The target is an effective hole mass of 0.36 mₑ, within 0.09 mₑ, among 10 crystals that contain oxygen. Each candidate is calculated separately with PBEsol+U in SIESTA 5.4.2. The structures were relaxed beforehand with PBEsol.

The minimum direct gap of the candidates, taken from earlier calculations, is listed below.

```
candidate      structure  minimum direct gap (eV)
HfTiSn2O6         P4/mmm                      1.5
Sc3PO7               R3m                      4.8
Si3GeO8               P2                      4.1
TiSnPb2O6         P4/mmm                      2.1
YScAl2O6           I-42m                      3.0
HfTiPb2O6         P4/mmm                      2.1
NaLiLa2Sn4O12         Pm                      2.2
Cd2SeSO8            Amm2                      2.3
ZrHfPb2O6           I4mm                      2.5
HfSnPb2O6           I4mm                      2.6
```

Among crystals that contain oxygen, a larger minimum direct gap mostly goes with a larger effective hole mass, according to earlier results. The search uses this.

Calculated first, Sc3PO7 gives 2.83 mₑ.

This is more than the target, which points toward a smaller minimum direct gap. TiSnPb2O6, with 2.1 eV, gives 0.47 mₑ.

The value is too high, so HfTiSn2O6 is tried next for its smaller minimum direct gap of 1.5 eV. It gives 0.34 mₑ.

The search therefore ends here with the crystal sought.